Suppose we want a crystal with an elastic constant C11 of 161 GPa, give or take 10 GPa, among 14 crystals that contain titanium. We calculate the elastic constant C11 of the candidates one by one with PET-MAD-S 1.6, using UPET 0.3.1.

Before starting, it helps to look at the formation energy of the candidates, which earlier calculations have already provided.

```
candidate           formation energy (eV/atom)
TiAlMoC (P-3m1)                        -0.5115
Ti3Sn (Cu3Au type)                     -0.3206
Ti3AlB2 (P6_3/mmc)                     -0.3752
TiAlIrW (F-43m)                        -0.3624
TiAl2Rh (P-6m2)                        -0.5393
TiAl2Cu (P-6m2)                        -0.2041
ScTiCN (R3m)                           -1.5024
Ti3Zn2W (P4/mmm)                       -0.1702
Ti4GeC3 (P-43m)                        -0.0823
TiSn3TeS7 (R3m)                        -0.6956
Hf4TiC2N3 (R3m)                        -1.6310
HfTiN2 (R3m)                           -1.6577
TiTaRu2 (P4/mmm)                       -0.6188
HfTiN2 (P-3m1)                         -1.9278
```

A useful guide here comes from earlier results for crystals that contain titanium. In these, a higher formation energy is mostly found together with a lower elastic constant C11, and we chose candidates accordingly.

First we calculate TiTaRu2, which gives 252 GPa.

That lies above the target, so we move to Ti3Zn2W, which has a higher formation energy of -0.1702 eV/atom. The calculation gives 171 GPa.

We can stop here, since Ti3Zn2W, at 171 GPa, is close enough to 161 GPa. The search took two runs.